## A search over the strain along [110] under uniaxial stress for a given mean nearest-neighbour distance of SnO2 (rutile)

Using rigid-ion Morse in LAMMPS, we searched for the strain along [110] under uniaxial stress at which the mean nearest-neighbour distance of SnO2 (rutile) equalled 2.047 Å within 0.001 Å. The available settings were -0.8, 0, +0.8 and +1.6 %, and no calculations were made between or beyond them.

At 0 %, the first calculation gave 2.039 Å. At this stage the value was too low. It is known that stretching a crystal usually moves its atoms apart. The search therefore continued with +1.6 %, and the result was 2.053 Å. The linear estimate from the last two runs was about +0.91 %. The closest setting available was +0.8 %, and it gave 2.047 Å. The value was within the tolerance of the target, which ended the search.